Finding the pressure that gives ZnGaTlO4 (R3m) a wanted mean nearest-neighbour distance

Here we search for the pressure that gives ZnGaTlO4 (R3m) a mean nearest-neighbour distance of 1.989 Å, within 0.001 Å, using PET-MAD-S 1.6 in UPET. Only the settings 0, 1.5, 3 and 4.5 GPa are available for runs.

We start at 0 GPa and get 1.996 Å.
So far the result is too high. We know that pressure usually brings the atoms closer together, so we move to 1.5 GPa and get 1.991 Å.
Right direction, but not far enough. The next run, at 3 GPa, gives 1.985 Å.
The target 1.989 Å falls between the results of the neighbouring settings 1.5 GPa and 3 GPa. Both are outside the tolerance, so no setting succeeds. The nearest is 1.5 GPa with 1.991 Å, and a line through both results crosses the target at roughly 2.0 GPa.

The runs described above appear below in the same order as they were made.

```
pressure (GPa)  mean nearest-neighbour distance (Å)
0                                             1.996
1.5                                           1.991
3                                             1.985
```